Share of Ag replaced by Co required for a target volume per atom of Ag (fcc)

The share of Ag replaced by Co is sought at which Ag (fcc) has a volume per atom of 11.158 Å³ within 0.400 Å³. Each run is a MACE-MPA-0 calculation in MACE 0.3.16. Calculations are available only at 0, 25, 50, 75 and 100 %.

The first run, at 0 %, gives 18.018 Å³. The first run used an extreme setting and gave a value that is too high, which leaves settings on one side only. The next is 25 %, giving 16.489 Å³. Not far enough yet. Continuing to 50 % gives 14.570 Å³. A linear estimate from the last two runs puts the target near 94 %. The closest setting available is 100 %, which gives 10.901 Å³. At 100 %, 10.901 Å³ meets the target of 11.158 Å³, after four runs.